# Finding the pressure that gives GaAlAs2 (R3m) its wanted volume per atom

We ask at which pressure the volume per atom of GaAlAs2 (R3m) reaches 22.756 Å³, within 0.030 Å³, and answer this with calculations using r2SCAN in GPAW 26.7.0. Only the settings 0, 0.5, 1, 1.5 and 2 GPa enter the calculations, so the answer must come from among them.

Starting at 0 GPa, we find 22.926 Å³.

The value so far is too high. Since pressure lowers the volume per atom, the search moves to 0.5 GPa, which gives 22.776 Å³.

With this result inside the tolerance, the search concludes.